Our goal here: a mean nearest-neighbour distance of 2.063 Å for Si5C (P2/m), within 0.001 Å, by choosing the right biaxial strain in the (001) plane. All runs are done with PBEsol in VASP. You can pick from -2.25, -1.5, -0.75 and 0 %, and no other settings are possible for the runs.

Our starting point is 0 %, with a result of 2.078 Å. It helps to remember that stretching a crystal usually moves its atoms apart. Our value is too high, so −1.5 % is the next setting on the right side, and it gives 2.067 Å.

A straight line through the last two runs reaches the target at about −2.05 %. The nearest setting available is −2.25 %, which gives 2.063 Å. That falls within the tolerance, so the search is finished.